## Matching a set density within a group of crystals of space group I4mm that contain oxygen

The search looks among 14 crystals of space group I4mm that contain oxygen for one with a density of 4.97 g/cm³, within 0.10 g/cm³. Each candidate is calculated in turn with r2SCAN in VASP 6.6.1.

The table below gives the known mean atomic mass of every candidate.

```
candidate	mean atomic mass (u)
CeCdCuO4	54.3
Sr4Cu4Se2SOF4	55.4
Ca3ZrHfO7	41.8
NbMoO5	38.4
Ba2SrCaTi4O12	39.3
CrW3O12	49.7
CdCu2SnO4	52.8
Ca3HfGeO7	40.3
LaMgAlO4	36.3
BaLaInO4	65.0
SrMgTi2O6	30.4
Mg2ZnSnO4	37.1
SrMnInO4	45.9
LaMgScO4	38.9
```

The search was guided by earlier results for crystals of space group I4mm that contain oxygen. In these, the density is mostly higher where the mean atomic mass is higher.

The search begins with Ca3HfGeO7, which gives 5.29 g/cm³. The result is too high. The next crystal, Mg2ZnSnO4, has a lower mean atomic mass of 37.1 u. It yields 5.32 g/cm³. The result for Mg2ZnSnO4 goes against the rule of thumb. It lies further from the target. Factors other than the mean atomic mass matter as well. The search goes on. Next, because the value is too high, comes LaMgAlO4, whose mean atomic mass of 36.3 u is lower. Its result is 5.03 g/cm³. This crystal is the one sought. The search needed three runs in total.